Tuning the volume per atom of TiSnPb2O6 (I4mm) by biaxial strain in the (001) plane

At which biaxial strain in the (001) plane does the volume per atom of TiSnPb2O6 (I4mm) reach 13.17 Å³, within 0.02 Å³? We answered this with calculations using PBEsol in VASP 6.6.1. Calculations are available only at -0.8, 0, +0.8 and +1.6 %, so the answer is limited to these settings.

The search began at 0 %, where the value is 12.94 Å³.

Given that stretching a crystal usually gives it more volume, a value that is too low points toward +1.6 %, and the run there gave 13.17 Å³.

The target, 13.17 Å³, is thus reached within the tolerance after two runs, and the search ends.